Using UPET with PET-OMat-S, we determined which share of Ni replaced by Co brings the volume per atom of Ni3AuSn4 (P2/m) to 18.85 Å³, allowing a deviation of 0.01 Å³. Runs are available at 0, 33.3, 66.7 and 100 % and at no other settings.

At 100 %, the calculated value is 18.61 Å³.

An undershoot at the very first run, which used the outermost setting, leaves a single direction open. Moving one step in that direction, to 33.3 %, gives 18.77 Å³.

The change is in the correct direction but too small. A run at 0 %, further along, gives 18.85 Å³.

As this falls within the tolerance, the search stops, having taken three runs in total.